### Volume per atom of FeGe2 (I4/mcm) and the pressure required for a given value

The task is to find the pressure at which FeGe2 (I4/mcm) has a volume per atom of 13.245 Å³, to within 0.100 Å³. The answer is sought through MACE-MPA-0 calculations in MACE. Results can be obtained at 0, 5, 10 and 20 GPa and at no other setting.

The first calculation, at 0 GPa, yields 14.638 Å³. The value so far is too high. Since pressure lowers the volume per atom, the next setting is 5 GPa, which gives 14.016 Å³. From the last two runs, a linear estimate puts the target at about 11.2 GPa. At 10 GPa, the nearest setting to this, the result is 13.520 Å³. Further along in the same direction, at 20 GPa, the result is 12.790 Å³. Settings 10 GPa and 20 GPa, which are neighbours, give results either side of 13.245 Å³, and neither lies within the tolerance, so no setting is found. The closest result is that of 10 GPa, namely 13.520 Å³. A straight-line estimate puts the target at about 13.8 GPa.